Runs with PBE+D3(BJ) in GPAW are used to pin down the pressure at which the lattice parameter a of ZrSe2 (CdI2 type) equals 3.685 Å, to within 0.002 Å. Only 0, 0.5, 1 and 2 GPa are on offer as run settings.

A first calculation at 1 GPa comes out at 3.710 Å. 2 GPa was chosen next because pressure usually shortens the lattice parameters and the last value was too high. It comes out at 3.686 Å. That is near enough to 3.685 Å. Search finished after two runs.